You wanted to know what pressure brings the volume per atom of PtSiSnC (R3m) to 14.065 Å³, give or take 0.070 Å³. I ran rev-vdW-DF2 calculations in VASP to find out. The set-up only allows runs at 0, 4, 8 and 16 GPa, so I can't check any intermediate values.

A first calculation at 4 GPa came out at 15.009 Å³.

So far the value had come out too high. As pressure lowers the volume per atom, the sensible next step was 8 GPa, and that run gave 14.661 Å³.

Going by a straight line through the two most recent runs, the target should lie near 14.9 GPa. I used the nearest available setting, 16 GPa, which gave 14.077 Å³.

That falls within the tolerance, so no further runs were needed.